ZnHgSeS (R3m): setting the density by biaxial strain in the (0001) plane

We look for the biaxial strain in the (0001) plane that gives ZnHgSeS (R3m) a density of 6.50 g/cm³, to within 0.01 g/cm³. Each run is a Stillinger-Weber calculation in LAMMPS. Only a limited set of settings is available. It consists of -1, 0, +1 and +2 %.

At 0 %, the first run gives 6.57 g/cm³.

Our value is too high. Because stretching a crystal usually lowers its density, the search moves toward +1 %. That run gives 6.50 g/cm³. The result matches 6.50 g/cm³ within the tolerance. We stop here.